Tuning the mean nearest-neighbour distance of Nb2Ru9Mo (P4/mmm) through the pressure

Question: at which pressure does the mean nearest-neighbour distance of Nb2Ru9Mo (P4/mmm) reach 2.723 Å, within 0.001 Å? Calculations with MACE-MPA-0 in MACE 0.3.16 answer it. Settings are limited to 0, 2, 4 and 6 GPa.

The search starts at 0 GPa, which gives 2.735 Å.

Because pressure usually brings the atoms closer together, a value that is too high points to 4 GPa as the next setting. It gives 2.723 Å.

With this result inside the tolerance, the search is complete.